I looked for a bulk modulus of 248.4 GPa, within 3.0 GPa, among 8 crystals of space group I-4m2 that contain carbon. Each candidate was calculated in turn, using PBEsol in VASP 6.6.1.

The table lists the formation energy of every candidate. These values come from earlier calculations.

| candidate | formation energy (eV/atom) |
|---|---|
| Si2SnC3 | 0.1643 |
| Si2PbC3 | 0.4443 |
| Si5C | 0.2262 |
| WMoC | -0.0928 |
| VWC | -0.2207 |
| TaSi2C3 | 0.0789 |
| TiSi2C3 | -0.1050 |
| Si4SnC5 | 0.0076 |

Earlier results help here. For crystals of space group I-4m2 that contain carbon, those with a higher formation energy mostly show a lower bulk modulus. So the formation energy guides the search.

1. The first run was for Si4SnC5. It gave a bulk modulus of 201.3 GPa.
2. The result was below the target. So I went to a lower formation energy and chose VWC (-0.2207 eV/atom). That gave 248.4 GPa.

VWC hits the target at 248.4 GPa, after two runs.